# Determination of the shear strain between [001] and [110] at which Si (diamond) attains a target mean nearest-neighbour distance

The question addressed was at which shear strain between [001] and [110] the mean nearest-neighbour distance of Si (diamond) attains 2.350 Å, within 0.001 Å. It was answered by SevenNet-l3i5 calculations performed with SevenNet. No runs can be carried out except at 0, +1.5, +3 and +4.5 %.

The search was started at 0 %. The result was 2.367 Å. A value above the target was obtained in the first run, which used a setting at one end of the range. The search is therefore continued on the one remaining side, with +3 %. The result is 2.355 Å.

According to a straight line through the last two runs, the target lies at about +4.2 %. The closest setting available, +4.5 %, gave 2.350 Å. This lies within the tolerance, and the search is ended.